The aim is to find the share of Ba replaced by Sr at which Ba2In2O5 (Ima2) has a lattice parameter a of 16.6092 Å, to within 0.0400 Å. The runs use PBE in SIESTA. Only the settings 0, 25, 50, 75 and 100 % are available, so the search is limited to these values.

At 75 %, the first result is 16.1824 Å.

This falls short of the target. A second run at 50 % shows how the value responds, giving 16.4113 Å.

The linear estimate from the last two runs puts the target near 28 %. We run at 25 %, the closest setting available, and get 16.6298 Å.

The value lies within the tolerance of the target, so no further runs are needed.